## Search among crystals of four elements for a target formation energy

The search covers 15 crystals of four elements. Formation energy is calculated successively with PBEsol in the unnamed plane-wave code until a value within 0.100 eV/atom of −0.786 eV/atom is found.

Values of the volume per atom, known from earlier calculations, are:

```
candidate           volume per atom (Å³)
Th4As3PTe4 (I-42m)                26.156
Hf2V2SiGe (P4mm)                  15.802
Mg2HfTiO6 (P4/mmm)                12.131
CuAgIrRu (P3m1)                   13.973
TaMoAsC (P3m1)                    13.327
BSbAsP (R3m)                      20.344
Pb6Te2Se3S (P3m1)                 29.517
ScAl2GaN4 (Pm)                    11.579
GaAg2BS4 (I-4)                    18.254
Co3NiRuSi10 (Cm)                  13.010
Li2MgZrO4 (I-4m2)                  9.855
Sr2CdWO6 (I4/m)                   13.460
MgCd2Hg3S6 (Cm)                   24.640
Ag2HIO (Pnma)                     20.329
InGe2SbTe5 (Cm)                   29.265
```

The choice of the next candidate follows a trend seen in earlier results for crystals of four elements: a larger volume per atom mostly comes with a higher formation energy.

First calculated: Ag2HIO, with a formation energy of −0.405 eV/atom. The result exceeds the target. The next choice, GaAg2BS4, has a smaller volume per atom of 18.254 Å³ and gives −0.416 eV/atom. The value is too high. Hf2V2SiGe, whose volume per atom is smaller at 15.802 Å³, is calculated next and gives −0.730 eV/atom. Search complete: this crystal meets −0.786 eV/atom.